The question was which of 11 crystals of four elements had a minimum direct gap of 2.42 eV, within 0.08 eV. The minimum direct gap was calculated for one candidate at a time with LAK in VASP 6.6.1. Structural relaxation had been done beforehand with PBEsol.

The mean atomic mass was already known for each candidate and is listed below.

| candidate | structure | mean atomic mass (u) |
|---|---|---|
| ScAlInN3 | Imm2 | 38 |
| HfSnPb2O6 | Amm2 | 81 |
| RbYMg4As4 | P2/m | 57 |
| ZrHfPb3O7 | I4mm | 84 |
| MgAlGaO4 | R3m | 26 |
| Y3Sc2In3O12 | R3 | 45 |
| Sc2AlInN4 | R3m | 36 |
| ScTaPb2O6 | Pmm2 | 74 |
| SrSnB2O6 | R-3 | 32 |
| YGa2InO6 | R3 | 44 |
| ScAl2GaN4 | P-42m | 28 |

Earlier results for crystals of four elements showed that those with a higher mean atomic mass mostly had a smaller minimum direct gap, and this guided the choice of candidates. The first candidate was YGa2InO6, whose minimum direct gap came out as 3.61 eV. The result was too high, so a crystal with a higher mean atomic mass was taken next: ScTaPb2O6, whose mean atomic mass is 74 u. It gave 3.42 eV. Since the value exceeded the target, the next candidate was ZrHfPb3O7, with a higher mean atomic mass of 84 u. Its result was 2.41 eV. This crystal matched the target of 2.42 eV, and the search was ended after three runs.